# Which biaxial strain in the (0001) plane gives TaNbCN (P6_3mc) the wanted density

At which biaxial strain in the (0001) plane does TaNbCN (P6_3mc) reach a density of 11.054 g/cm³, to within 0.020 g/cm³? This is settled by PET-OMat-S calculations run in UPET 0.3.1. We can run at -1.6, -0.8, 0, +0.8 and +1.6 %, with nothing in between.

Starting point 0 % yields 10.957 g/cm³. With the value too low and the fact that stretching a crystal usually lowers its density, -0.8 % is the next setting to run. It yields 11.065 g/cm³. That meets the target: -0.8 % gives 11.065 g/cm³, after two runs in total.